Aim: to find which of 11 crystals that contain gold has a mean nearest-neighbour distance of 2.760 Å, within 0.030 Å. The mean nearest-neighbour distance is calculated with LDA in SIESTA 5.4.2, one candidate at a time.

Already available for all candidates is the mean atomic mass, tabulated below.

```json
[
  {"candidate": "InAu3Sb (P2/m)", "mean atomic mass (u)": 165},
  {"candidate": "CuAg4AuSn2 (Amm2)", "mean atomic mass (u)": 116},
  {"candidate": "Ag3Au2 (R-3m)", "mean atomic mass (u)": 144},
  {"candidate": "InAu (Pm)", "mean atomic mass (u)": 156},
  {"candidate": "AlGa2Au3O6 (C2/m)", "mean atomic mass (u)": 71},
  {"candidate": "AlAu2 (I4/mmm)", "mean atomic mass (u)": 140},
  {"candidate": "MnAuS2 (R-3m)", "mean atomic mass (u)": 79},
  {"candidate": "SrAuO2 (P4/mmm)", "mean atomic mass (u)": 79},
  {"candidate": "Nb3Au2TeS6 (P-62m)", "mean atomic mass (u)": 83},
  {"candidate": "AuPt (R-3m)", "mean atomic mass (u)": 196},
  {"candidate": "ZnAlAuO4 (R3m)", "mean atomic mass (u)": 50}
]
```

Earlier work on crystals that contain gold shows that a higher mean atomic mass is mostly found together with a larger mean nearest-neighbour distance, and this is used to direct the search.

First to be calculated is ZnAlAuO4, with 1.936 Å.

Below target. Next: InAu, higher mean atomic mass (156 u). Result: 2.780 Å.

That identifies the crystal in question, and the search stops here.